### Ti2N (rutile): the biaxial strain in the (110) plane required for a specified density

The aim was to find the biaxial strain in the (110) plane at which the density of Ti2N (rutile) reached 5.150 g/cm³ within 0.010 g/cm³. This was determined from LDA calculations in VASP. The grid of settings comprised -3, -2, -1 and 0 % only.

A first calculation was made at −1 % and gave 5.228 g/cm³.

The value obtained so far was too high. Since stretching a crystal usually lowers its density, the next run used 0 %, which gave 5.150 g/cm³.

The result met the target of 5.150 g/cm³ within the tolerance, so no further runs were made.